# Using the pressure to reach a target band gap for Ga2O3 (corundum)

Here we want to know what pressure brings the band gap of Ga2O3 (corundum) to 2.52 eV, within a tolerance of 0.02 eV. Each step is a calculation with PBE using the unnamed code. Keep in mind that runs can only be done at the following settings: -2, -1, 0, 0.9, 2.1, 4.5, 9, 15, 22.5 and 30 GPa.

To begin, a run at 0 GPa yields 2.40 eV. Too low so far. One run is not enough to tell the direction, so the next calculation is at 4.5 GPa, giving 2.63 eV. A straight line through the last two runs reaches the target at about 2.35 GPa. The nearest available setting is 2.1 GPa, which gives 2.51 eV. That is within the tolerance of the target, so the search is finished.